Finding a desired density among crystals of three elements

We search 10 crystals of three elements for a density of 5.527 g/cm³. The tolerance is 0.100 g/cm³. Candidates are calculated one after the other with r2SCAN+D3(BJ)-ATM in the unnamed code. For each candidate, the known mean atomic mass is given below.

| candidate | structure | mean atomic mass (u) |
|---|---|---|
| LiAgO | I4/mmm | 44 |
| ZnSnO3 | R3c | 46 |
| YNbO4 | C2/c | 41 |
| MgZnO2 | R3m | 30 |
| Mg4VO5 | I4/m | 23 |
| ScInO3 | R3c | 42 |
| Cd4SeS3 | P3m1 | 78 |
| ScSbTe3 | P2/m | 110 |
| Mg4Zn3O7 | C2/m | 29 |
| Zr3NbN4 | P4/mmm | 53 |

This trend holds for crystals of three elements in earlier results: a higher mean atomic mass mostly means a higher density. It guides the next choice.

We start with ScInO3. It gives 5.677 g/cm³.

Since the value is too high, we try YNbO4. Its mean atomic mass of 41 u is lower. The result is 5.566 g/cm³.

This crystal matches the target of 5.527 g/cm³. No further candidates are needed.